Among 16 films that contain potassium, which one has an electron affinity of 1.257 eV, within 0.100 eV? PBEsol calculations in VASP are run for one candidate at a time.

Known band gap, taken from earlier calculations, per candidate:

| candidate | crystal structure | film | band gap (eV) |
|---|---|---|---|
| KHS(110) | Pmc2_1 | 4.1 Å | 3.0 |
| KI(001) | rock salt | 10.5 Å | 4.0 |
| K4ZnAsP(11-20) | R3m | 5.6 Å | 0.6 |
| KHgSb(11-20) | P6_3/mmc | 7.2 Å | 0.3 |
| KNaF2(11-20) | R-3m | 7.0 Å | 4.9 |
| KCaCO3F(11-20) | – | 8 Å, O at the surface | 4.0 |
| KIO3(010) | P2_1/m | 6.4 Å | 4.0 |
| KNaPtC2(11-20) | – | 10 Å, Na at the surface | 0.3 |
| KHgS(001) | C2/m | 7.1 Å | 1.2 |
| KCl(001) | rock salt | 12.5 Å | 5.0 |
| KNa2F3(001) | – | 8 Å, Na at the surface | 4.7 |
| KMgNiIO6(11-20) | P312 | 10.4 Å | 0.5 |
| KInS2(110) | I-42d | 10.1 Å | 2.2 |
| KMgAs(11-20) | P6_3mc | 8.9 Å | 0.6 |
| KLaHf2O6(100) | I-42m | 11.4 Å | 3.8 |
| K2PtH4(100) | I4/mmm | 5.7 Å | 3.0 |

For films that contain potassium, earlier results indicate that the electron affinity is mostly smaller where the band gap is larger. The search uses this to decide which candidate to try.

Starting with KNa2F3(001) gives an electron affinity of 1.864 eV.

Too high. Next is a crystal with a larger band gap, KCl(001) at 5.0 eV. Result: 1.236 eV.

This crystal meets the target. Done.